The task is to find, among 10 crystals of three elements, a crystal whose minimum direct gap is 1.60 eV within 0.10 eV. We use PBEsol in CP2K and calculate one candidate after the other. The following table gives the known mean atomic mass for each candidate.

```
candidate  structure  mean atomic mass (u)
NaBiS2          R-3m                    74
LiGaF4         P-43m                    25
SnPbTe2         R-3m                   145
Sc3Al2N5        C2/m                    26
ScAlO3            R3                    24
SrTiO3           R3m                    37
Rb3NbTe4       I-42m                   107
Mg5ZnO6        P-3m1                    24
TaAgO3         Fd-3m                    67
Nb2PbO6        P-31m                    54
```

Among crystals of three elements, earlier results show the minimum direct gap mostly falling as the mean atomic mass rises: a higher mean atomic mass usually means a smaller minimum direct gap. This guides the search.

Starting with SrTiO3, we get a minimum direct gap of 2.44 eV.

We need a lower result, which points to a higher mean atomic mass. Nb2PbO6, with 54 u, gives 2.31 eV.

The value is too high, so we choose NaBiS2, which has a higher mean atomic mass of 74 u. The calculation gives 1.56 eV.

This is within the tolerance, so this crystal is the one we were looking for.